I searched for the pressure that gave TiNbO4 (P-4m2) a density of 5.516 g/cm³ within 0.010 g/cm³, calculating each setting with PET-OMat-S in UPET. The calculations could only be run at 0, 2.5, 5 and 7.5 GPa.

The first run, at 0 GPa, gave 5.368 g/cm³.

Since pressure raises the density and the current value was too low, the next run went to 5 GPa. That run gave 5.520 g/cm³.

Since that was close enough to 5.516 g/cm³, no further runs were needed.